Here we have 16 crystals that contain boron, and we want the one whose maximum zone-centre phonon frequency without LO shift is 1199 cm⁻¹, give or take 20 cm⁻¹. The maximum zone-centre phonon frequency without LO shift of each candidate gets calculated with PET-OMAD-S in UPET, one after the other.

We can write down the mean nearest-neighbour distance for each candidate, since earlier calculations already give it:

```
candidate          mean nearest-neighbour distance (Å)
AlB2AsP2 (I-4m2)                                2.0783
ScBO3 (R-3c)                                    1.5293
ScAlBN3 (P3m1)                                  1.7615
Sc2In2BN5 (R3m)                                 2.1633
FeW2B2 (Immm)                                   2.1017
TaWB2 (R-3m)                                    2.2373
In3B2N5 (R3m)                                   1.7933
InB5P6 (Cm)                                     1.9973
Ga2In3BN6 (P3m1)                                1.9115
InBO3 (R-3c)                                    1.5389
GaCu2BS4 (I-4)                                  2.0638
GaInB2N4 (I-4)                                  1.7125
BBiAsP (R3m)                                    2.1659
In3B4Sb4As3 (R3m)                               2.3175
In2BAsP2 (I-4m2)                                2.3281
B3Sb2N5 (R3m)                                   1.7134
```

So for crystals that contain boron, earlier results say the mean nearest-neighbour distance and the maximum zone-centre phonon frequency without LO shift mostly move in opposite directions. A larger mean nearest-neighbour distance tends to mean a lower maximum zone-centre phonon frequency without LO shift, and we pick on that basis.

We start with In3B4Sb4As3, whose maximum zone-centre phonon frequency without LO shift comes out as 609 cm⁻¹. This undershoots. The search turns to GaInB2N4, whose mean nearest-neighbour distance is smaller at 1.7125 Å. The result is 845 cm⁻¹. The result lies below the target. The next candidate therefore has a smaller mean nearest-neighbour distance, namely ScBO3 at 1.5293 Å, and gives 1205 cm⁻¹. So this is the crystal we were looking for.